This search asks which biaxial strain in the (001) plane gives InTe (I4/mcm) a density of 6.687 g/cm³, with a tolerance of 0.010 g/cm³. The answer comes from a series of calculations with LDA in SIESTA. Only 0, +1, +2 and +3 % are available as settings for the runs, and any answer must be chosen from among them.

We begin with a first run at +3 %, which gives 6.502 g/cm³. Since the result so far is too low and since stretching a crystal usually lowers its density, the sensible next step is +1 %. Running it gives 6.681 g/cm³. This is close enough to 6.687 g/cm³ to count as a match, so no further runs are needed. In total we made two runs.